# Choosing the strain along [0001] under uniaxial stress for a set volume per atom in CoCO3 (R-3c)

At which strain along [0001] under uniaxial stress does the volume per atom of CoCO3 (R-3c) reach 9.54 Å³, within 0.01 Å³? Calculations with PBE in the unnamed plane-wave code answer this. The available settings are limited to -1.5, 0, +1.5 and +3 %.

The search starts at -1.5 %. The result is 9.46 Å³. So far the value is too low. It is known that stretching a crystal usually gives it more volume. This points to +1.5 % as the next setting. The result is 9.63 Å³.

Joined by a straight line, the last two runs reach the target at about -0.1 %. So the next run is at 0 %, the nearest setting available. It gives 9.55 Å³. This lies within the tolerance. The search ends after three runs.